The question considered here is which of 15 crystals of three elements has a band gap of 0.62 eV, within 0.09 eV. The band gap is calculated for one candidate at a time with LDA in SIESTA. All structures used here were first relaxed with PBE.

Known in advance for all candidates is the mean atomic mass, as listed here:

| candidate | structure | mean atomic mass (u) |
|---|---|---|
| Fe2PdPt | I4/mmm | 103.30 |
| Al2GaSb3 | Cm | 81.49 |
| ZrTiO4 | P-4m2 | 33.85 |
| Ru6SiGe | P4/mmm | 88.39 |
| Sc3Al2N5 | C2/m | 25.89 |
| V3In3N8 | Pm | 43.52 |
| GaIn4P5 | R3m | 68.39 |
| ZrHfN2 | P4/nmm | 74.43 |
| TiGeO4 | Cmmm | 30.75 |
| Co2AgIr | P3m1 | 104.49 |
| CoNiGe2 | Pmc2_1 | 65.72 |
| NaAgO | P-42m | 48.95 |
| Si2Ge3Sn | P3m1 | 65.46 |
| TaAlO4 | P1 | 45.32 |
| KLiS2 | P3m1 | 27.54 |

Among crystals of three elements, a higher mean atomic mass has generally gone together with a smaller band gap in earlier results, and the search makes use of this. The first calculation concerns Co2AgIr, and the result is 0.00 eV. Being too low, this result points to a crystal with a lower mean atomic mass. The choice falls on Ru6SiGe (88.39 u), which yields 0.00 eV. The value lies below the target. The search therefore turns to GaIn4P5, whose mean atomic mass of 68.39 u is lower, and obtains 0.26 eV. According to a linear estimate, a mean atomic mass of approximately 40.70 u should meet the target. The nearest of the remaining crystals is V3In3N8, whose mean atomic mass is 43.52 u, and the calculation gives 1.24 eV. A straight line through the last two results places the target at a mean atomic mass of about 59.25 u. Of the remaining candidates, Si2Ge3Sn comes nearest (65.46 u), and it gives 0.00 eV. A straight line through the preceding two results points to a mean atomic mass of about 54.49 u. The candidate nearest this value is NaAgO (48.95 u), for which 0.62 eV is obtained. This crystal is the one sought, and the search concludes after six runs.